At which biaxial strain in the (0001) plane does SiGe (wurtzite) have a volume per atom of 22.726 Å³, to within 0.060 Å³? Calculations with MACE-MPA-0 in MACE 0.3.16 are used to answer this. We can run the calculations at 0, +1.2, +2.4 and +3.6 %, and at no other settings.

A first run at 0 % comes out at 21.871 Å³. The value so far is too low. Because stretching a crystal usually gives it more volume, the next run uses +1.2 %, which gives 22.291 Å³.

Following a linear estimate from the last two results, the target lies near +2.4 %, so the next run is at +2.4 %. It gives 22.718 Å³. The search is complete after three runs, since the value meets the tolerance.